## Looking through films that contain arsenic for a given electron affinity

The question is which of 10 films that contain arsenic reaches an electron affinity of 3.890 eV within 0.040 eV. Each candidate gets its own HSE03 calculation in VASP. The geometries come from an earlier relaxation with r2SCAN. From earlier calculations I already have the band gap for every candidate, listed below.

```
candidate,crystal structure,film,band gap (eV)
Ga3AsN2(010),Cmc2_1,8.9 Å,1.91
Al2Ga3As5(100),I-4m2,8.0 Å,1.56
GaAs(001),Pa-3,10.6 Å,1.06
InAs(001),Pa-3,11.3 Å,0.72
Al2In3As5(11-20),R3m,8.4 Å,1.64
Ga5Sb2As2P(11-20),R3m,6.2 Å,0.63
Ga2InAs3(010),Imm2,6.2 Å,0.53
Ga3Sb2As(100),I-4m2,4.2 Å,1.28
BAs(110),zinc blende,11.8 Å,0.73
GaIn2SbAs2(100),Imm2,6.5 Å,0.79
```

Earlier results for films that contain arsenic show that those with a larger band gap mostly have a smaller electron affinity. I use this to guide the choice.

The first candidate is BAs(110), and its electron affinity comes out as 4.735 eV. Too high, so I move to a larger band gap and pick Al2In3As5(11-20) (1.64 eV). The result is 3.755 eV. Going by a straight line through the last two results, the target lies near a band gap of 1.51 eV. The closest remaining candidate is Al2Ga3As5(100), at 1.56 eV, which gives 3.887 eV. That matches the target of 3.890 eV, so the search ends here after three runs.